## Searching over pressure for a target band gap in Ca2ZrHfS6 (R3)

For Ca2ZrHfS6 (R3) I wanted the pressure at which the band gap reaches 1.573 eV, within 0.007 eV. I searched for it with PBE calculations in Quantum ESPRESSO. The settings are limited to 0, 2, 4 and 8 GPa, so any run has to use one of them.

I started at 0 GPa, which gave 1.608 eV.

Starting from the extreme setting gave a result above the target, so there was only one direction left to go. I moved to 2 GPa, and the result was 1.575 eV.

Since this lies within the tolerance, no further runs were needed. The search took two runs in total.